**The mean nearest-neighbour distance of BN (P-6m2) as a function of the biaxial strain in the (0001) plane**

To find the biaxial strain in the (0001) plane for which the mean nearest-neighbour distance of BN (P-6m2) equals 1.4788 Å within 0.0040 Å, we run a series of LDA calculations in GPAW. The choice is restricted to the settings -3, -1.5, 0, +1.5 and +3 %, since runs are possible at these values only.

A first calculation at -3 % yields 1.3938 Å. It is well established that stretching a crystal usually moves its atoms apart. With the current value too low, the sensible next choice is 0 %, and it yields 1.4369 Å.

A linear estimate through the two most recent results points to about +2.9 %. At +3 %, the nearest setting available, we get 1.4800 Å. That is within the tolerance, so the search stops here.